At which biaxial strain in the (001) plane does the strain normal to the plane of Ge (diamond) come to -1.54 %, within a tolerance of 0.10 %? To answer this, a series of PBE calculations was run in VASP. Calculations are available only at -2, -1, +1 and +2 %, so the answer can be given only in terms of these settings.

The first run, at +1 %, gives -0.73 %. The present value is too high. Given that a crystal that is stretched in a plane usually gets thinner across it, the appropriate step is towards +2 %, and the run at that setting returned -1.47 %. This lies within the tolerance of the target, and the search therefore ends here.